# Screening of crystals of space group P3m1 that contain selenium for a given formation energy

This search looks for a formation energy of -0.244 eV/atom, within 0.030 eV/atom, among 11 crystals of space group P3m1 that contain selenium. Each candidate is calculated in turn with rVV10 in VASP 6.6.1. For guidance, the known mean atomic mass of each candidate appears below.

| candidate | mean atomic mass (u) |
|---|---|
| Ta3WTe6Se2 | 137.5 |
| TiSnSeS3 | 57.0 |
| WMoSe3S | 91.5 |
| Bi5AsTe3Se3 | 145.0 |
| ReMoSe3S | 91.9 |
| ZrSnSeS3 | 64.2 |
| Ga4TeSe3 | 80.4 |
| TaSnTeSe3 | 110.7 |
| Zr2TeSe2S | 83.3 |
| Nb2W2Te4SeS3 | 103.3 |
| HfSnSeS3 | 78.7 |

Earlier results for crystals of space group P3m1 that contain selenium show that a higher mean atomic mass mostly goes with a higher formation energy. This trend guides the choice of candidates.

1. TiSnSeS3 is calculated first. The result is -0.850 eV/atom.
2. This falls short of the target. The next candidate has a higher mean atomic mass. We choose TaSnTeSe3, with 110.7 u, which yields -0.328 eV/atom.
3. Since the value is below the target, we try Ta3WTe6Se2, with a higher mean atomic mass of 137.5 u. This gives -0.254 eV/atom.

This lies within the tolerance, so this crystal is the one looked for.